Among 12 films with (110) faces that contain tantalum, one is sought with a work function of 4.772 eV, within 0.060 eV. Since each work function must be calculated with PBE in GPAW 26.7.0, the candidates are taken one by one. The following table gives the mean nearest-neighbour distance of the candidates, as obtained in earlier calculations.

```json
[
  {"candidate": "HfTaC2(110)", "crystal structure": "P4/mmm", "film": "6.8 Å", "mean nearest-neighbour distance (Å)": 2.224},
  {"candidate": "HfTaNbC3(110)", "crystal structure": "I4mm", "film": "4.5 Å", "mean nearest-neighbour distance (Å)": 2.184},
  {"candidate": "TaReSi4(110)", "crystal structure": "C2/m", "film": "9.0 Å", "mean nearest-neighbour distance (Å)": 2.543},
  {"candidate": "Ta2Nb3(110)", "crystal structure": "–", "film": "12 Å, Ta at the surface", "mean nearest-neighbour distance (Å)": 2.800},
  {"candidate": "TaV4(110)", "crystal structure": "C2/m", "film": "8.1 Å", "mean nearest-neighbour distance (Å)": 2.443},
  {"candidate": "TaAlCoRu(110)", "crystal structure": "P4mm", "film": "6.6 Å", "mean nearest-neighbour distance (Å)": 2.546},
  {"candidate": "Ta2CoMo(110)", "crystal structure": "Heusler", "film": "8.9 Å", "mean nearest-neighbour distance (Å)": 2.634},
  {"candidate": "TiTaRu2(110)", "crystal structure": "P4/mmm", "film": "6.6 Å", "mean nearest-neighbour distance (Å)": 2.660},
  {"candidate": "Ta(110)", "crystal structure": "–", "film": "9 Å, Ta at the surface", "mean nearest-neighbour distance (Å)": 2.791},
  {"candidate": "ZrTaC2(110)", "crystal structure": "P4/mmm", "film": "6.9 Å", "mean nearest-neighbour distance (Å)": 2.233},
  {"candidate": "TiTaSi4(110)", "crystal structure": "F222", "film": "6.3 Å", "mean nearest-neighbour distance (Å)": 2.452},
  {"candidate": "TiTaNbC3(110)", "crystal structure": "I4mm", "film": "4.4 Å", "mean nearest-neighbour distance (Å)": 2.146}
]
```

The choice is guided by earlier results for films with (110) faces that contain tantalum, which show that those with a larger mean nearest-neighbour distance mostly have a larger work function. For HfTaNbC3(110), taken first, the result is 3.204 eV. The result falls short of the target. The next candidate therefore has a larger mean nearest-neighbour distance: Ta(110) (2.791 Å), which gives 4.800 eV. Since this is within the tolerance, this crystal is the one that was looked for.